The target is a volume per atom of 8.958 Å³ for Li4MgGeO4 (C2/m), within 0.040 Å³. The setting to vary is the pressure. Each run uses PBEsol in SIESTA. Only the following settings can be computed: 0, 2.5, 5 and 7.5 GPa.

The search begins at 2.5 GPa. This gives 9.216 Å³. The value so far is too high. We know that pressure lowers the volume per atom. The next setting is therefore 5 GPa. It gives 8.977 Å³. The target of 8.958 Å³ is met within the tolerance. The search stops here.